**Finding the share of Mn replaced by V that gives Mn2AlB2 (Cmmm) a chosen volume per atom**

For Mn2AlB2 (Cmmm), the question is which share of Mn replaced by V gives a volume per atom of 9.154 Å³ within 0.070 Å³. It is answered with r2SCAN calculations, run in VASP. For this question the available settings are 0, 25, 50, 75 and 100 %. No other values can be computed.

At 50 %, the first run yields 9.449 Å³.

This is too high. With only one run, the direction is not yet known, so a second run is made at 100 %. It gives 10.245 Å³.

A linear estimate from the last two results places the target near 31 %, so the next run is at 25 %, the closest setting. It gives 9.152 Å³.

The result lies within the tolerance, and the search stops here.